Which of the films with (001) faces has the wanted density of states near the Fermi level

PBE calculations in Quantum ESPRESSO are used to find, among 11 films with (001) faces, one with a density of states near the Fermi level of 0.17 states/eV per atom. A result within 0.03 states/eV per atom counts as a match. Candidates are calculated one by one.

For each candidate, the mean nearest-neighbour distance is known from earlier calculations. The values follow.

| candidate | crystal structure | film | mean nearest-neighbour distance (Å) |
|---|---|---|---|
| Ti3CN2(001) | Immm | 9.1 Å | 2.0686 |
| ZrTe(001) | Pnma | 10.6 Å | 2.8809 |
| HfC(001) | rock salt | 20.9 Å | 2.2911 |
| Fe2CuAuP2(001) | – | 8 Å, P at the surface | 2.6961 |
| Ta3Si4Ge2(001) | C2 | 6.7 Å | 2.6069 |
| TiC(001) | rock salt | 10.8 Å | 2.1275 |
| AlCu5(001) | P2/m | 12.6 Å | 2.5644 |
| HfN(001) | rock salt | 13.6 Å | 2.2179 |
| Al2Ni(001) | Immm | 8.0 Å | 2.5709 |
| Pd2SiGe(001) | P2_1/m | 12.6 Å | 2.4652 |
| MnP(001) | Pnma | 11.7 Å | 2.2710 |

For films with (001) faces, the mean nearest-neighbour distance and the density of states near the Fermi level mostly rise together. Earlier results show this. The choice of the next candidate follows it. The first run is for HfN(001). Its density of states near the Fermi level is 0.27 states/eV per atom. Above the target. The search turns to TiC(001), whose mean nearest-neighbour distance is 2.1275 Å, a smaller value. Its result is 0.15 states/eV per atom. The crystal meets the target. No further candidates are needed.